# Biaxial strain in the (100) plane needed for a target mean nearest-neighbour distance in Al2GaN3 (I4/mmm)

Target: mean nearest-neighbour distance of Al2GaN3 (I4/mmm) at 2.026 Å ± 0.002 Å. Variable: biaxial strain in the (100) plane. Method PBEsol, program ABINIT. Runs are available only at -2.25, -1.5, -0.75 and 0 %.

The first calculation, at -0.75 %, gives 2.016 Å. 0 % was chosen next because stretching a crystal usually moves its atoms apart and the value so far is too low. It gives 2.027 Å. This is within the tolerance around the target of 2.026 Å, so the search ends here after two runs.